# Tuning Al2O3 (C2/m) to a set mean nearest-neighbour distance through the biaxial strain in the (001) plane

The mean nearest-neighbour distance of Al2O3 (C2/m) depends on the biaxial strain in the (001) plane. Which biaxial strain in the (001) plane gives 1.7941 Å, within 0.0008 Å? PBEsol calculations in GPAW 26.7.0 are used to find out. Runs are available only at -1.6, -0.8, 0, +0.8 and +1.6 %.

Run 1 at -1.6 % gives 1.7904 Å.

The value is too low, and stretching a crystal usually moves its atoms apart. So -0.8 % comes next. It gives 1.7944 Å.

This is within the tolerance. The search ends.